Target: maximum zone-centre phonon frequency without LO shift of Cu2TeSe (P-6m2) equal to 190 cm⁻¹, within 1 cm⁻¹. The strain along [0001] under uniaxial stress needed is found from PET-OMAD-S calculations in UPET. Runs are possible only at the following settings: -1.6, -0.8, 0, +0.8 and +1.6 %.

Starting at +0.8 %, a value of 181 cm⁻¹ is found.

Below target. To learn the direction, -0.8 % is tried next: 190 cm⁻¹. This meets the target of 190 cm⁻¹ within the tolerance. No further runs were made.